### Finding the thickness of a film with (100) faces at which ZnGeN2 (Pna2_1) has the desired minimum direct gap

Calculations with PBEsol, run in VASP 6.6.1, are used to find the thickness of a film with (100) faces that gives ZnGeN2 (Pna2_1) a minimum direct gap of 1.230 eV within 0.030 eV. Only the settings 5.5, 8.2, 10.9 and 13.6 Å are available for runs.

At 13.6 Å, the first calculation yields 1.095 eV.

The first value, obtained at the extreme setting, falls short of the target. Only one side is left open, and the next run, with 10.9 Å, gives 1.123 eV.

The last step went the right way but not far enough, so the next run is at 8.2 Å. It gives 1.230 eV.

This value meets the tolerance, and no further runs are needed.